Which strain along [001] under uniaxial stress gives IrO2 (rutile) the wanted uniaxial stress

For IrO2 (rutile), the strain along [001] under uniaxial stress that gives a uniaxial stress of 17.00 GPa, within 2.00 GPa, is sought here with r2SCAN in the unnamed code. Calculations can be carried out only at the following settings: -3, -1.5, +1.5 and +3 %.

A first run at -1.5 % yields -7.68 GPa.

At this stage the value is too low. Given that more stretching needs more tensile stress, +1.5 % is the setting to try next, and it gives 8.04 GPa.

Using a straight line through the last two runs, the estimate is about +3.2 %. The nearest setting, +3 %, yields 16.16 GPa.

Here the result falls within the tolerance, which concludes the search.